Search over biaxial strain in the (0001) plane for AlB2PN2 (P3m1). Target in-plane stress: -6.2 GPa within 0.6 GPa. Each run is a PET-OMat-S calculation in UPET 0.3.1. The choice is limited to -1.5, -0.75, +0.75 and +1.5 %. Runs at other settings are not possible.

At -0.75 %, the first calculation gives -2.9 GPa. The result is too high. From physics, more stretching needs more tensile stress. That points to -1.5 % as the next setting. -1.5 % gives -6.2 GPa. This is close enough. The search is complete after two runs.